We want a lattice parameter a of 8.222 Å for CaZrS3 (Pnma), within 0.003 Å. The setting to change is the share of Zr replaced by Hf. All runs are PBEsol calculations in the unnamed code. The available settings are 0, 25, 50, 75 and 100 %. Runs at any other setting are not possible.

The first run, at 75 %, gives 8.208 Å. We are below the target. To find the direction, we also run at 50 %. This gives 8.191 Å. The linear estimate from the last two runs is about 96 %. The closest setting we can use is 100 %. There the result is 8.222 Å. The value matches 8.222 Å within the tolerance, and no further run is needed.

Each run is shown below, in the order in which it was made.

```
share replaced (%)  a (Å)
75                  8.208
50                  8.191
100                 8.222
```